### Locating a target effective hole mass within a set of crystals that contain silicon

We sought which of 12 crystals that contain silicon has an effective hole mass of 1.9 mₑ, within 0.1 mₑ, calculating the effective hole mass one candidate at a time with r2SCAN in GPAW. From earlier calculations, the minimum direct gap is available for all candidates. These values are listed below.

| candidate | minimum direct gap (eV) |
|---|---|
| Si11Ge (C2) | 0.88 |
| LuYSi2O7 (C2/c) | 5.38 |
| YTaSiGeO8 (I-4m2) | 4.05 |
| ZrSi2C3 (P3m1) | 0.36 |
| Hf2SiSnO8 (Pmmm) | 2.68 |
| Si5GeN8 (Cc) | 4.97 |
| Si5SnC6 (Cm) | 2.94 |
| SiO2 (P4_12_12) | 6.39 |
| ZrSi3C4 (P3m1) | 1.44 |
| ZrSi2GeO8 (C2/m) | 3.70 |
| Mg2SiGeN4 (Pc) | 4.36 |
| SiGeSn4O8 (P3m1) | 1.67 |

Earlier results for crystals that contain silicon show that those with a larger minimum direct gap mostly have a larger effective hole mass. This guides the choice among the candidates.

For the first candidate, Si5GeN8, the calculation gives 1.4 mₑ.

Since the result falls short of the target, we moved to a larger minimum direct gap and calculated SiO2 (6.39 eV), obtaining 1.9 mₑ.

As this value agrees with 1.9 mₑ within the tolerance, this is the crystal sought, and the search ends here.